Among 10 crystals that contain arsenic, we look for one with an effective hole mass of 0.29 mₑ within 0.01 mₑ, calculating candidates one at a time with MS2 in GPAW 26.7.0. The calculations use structures previously relaxed with PBEsol.

Values of band gap for all candidates, taken from earlier calculations, are as follows.

| candidate | structure | band gap (eV) |
|---|---|---|
| Al8As7P | Pmm2 | 1.7 |
| AlBBiAs | R3m | 0.6 |
| AlInAsP | Pmm2 | 1.4 |
| Al5InAs6 | P3m1 | 1.2 |
| Al4SbAs2P | Pm | 1.3 |
| Ga3AsP2 | Cm | 1.5 |
| Al2AsP | R3m | 1.7 |
| Ga5InSb2AsP3 | Pm | 0.6 |
| AlGa2As3 | Cm | 1.2 |
| Ga5InSbAs2P3 | Pm | 0.7 |

Previous results for crystals that contain arsenic link a larger band gap mostly to a larger effective hole mass, and the choice is based on this.

Ga3AsP2 comes first and gives 0.23 mₑ.

A larger band gap should raise the result, so Al8As7P (1.7 eV) is calculated next, giving 0.29 mₑ.

This is the crystal sought, and the search ends.